Al2GaBP4 (Pm): in-plane stress against biaxial strain in the (001) plane

The task is to determine the biaxial strain in the (001) plane that brings the in-plane stress of Al2GaBP4 (Pm) to 1.546 GPa, allowing a deviation of 0.300 GPa. Each run is a PBE calculation in VASP 6.6.1. Consider only -2, -1, +1 and +2 %, since runs at any other setting are not possible here.

The first run, at +2 %, gives 2.912 GPa. The value so far is too high. Since more stretching needs more tensile stress, the next setting is +1 %. It gives 1.493 GPa. The result is within the tolerance of the target value, so no further run is needed. The search took two runs. An interpolation between the calculated points places an exact 1.546 GPa at roughly +1.04 %.